The volume per atom of CsBr (CsCl type) is to be brought to 38.51 Å³, within 0.40 Å³. The required share of Br replaced by I is found by runs with PBEsol, done in VASP. No settings other than 0, 25, 50, 75 and 100 % can be used for the runs.

The first run is made at 50 %. It gives 42.43 Å³. Too high a value is obtained. One run does not show the direction. A second run is therefore made at 0 %, with 38.30 Å³. This is within the tolerance, and the search ends.